This search looks among 11 crystals of three elements for a minimum direct gap of 2.096 eV within 0.070 eV. Candidates are taken one by one, and each is calculated with MS2 in GPAW 26.7.0. Before these calculations, all structures were relaxed with a different method, rev-vdW-DF2.

Each candidate is listed with its mean atomic mass, which is known beforehand.

```
candidate  structure  mean atomic mass (u)
WMoO6           Amm2                 46.97
NiPS3           C2/m                 37.17
AlGaO3           R3m                 28.94
MnPS3           C2/m                 36.42
GeSnO2        Cmc2_1                 55.83
GePbO2        P4/nmm                 77.96
MoTeSe        P6_3mc                100.84
GeBi4Te7       P-3m1                150.15
Ge2Sb2Te5      P-3m1                114.09
MgSnS2          P4mm                 51.78
Zr2SeS3         P3m1                 59.60
```

For crystals of three elements, earlier results suggest that the minimum direct gap is mostly smaller where the mean atomic mass is higher. We use this as a guide.

The search begins with Zr2SeS3, for which the minimum direct gap is 1.302 eV. This is too low, so we move to a crystal with a lower mean atomic mass: AlGaO3, with 28.94 u. It gives 2.156 eV. This matches the target of 2.096 eV within the tolerance, so this crystal is the one we were looking for, found after two runs.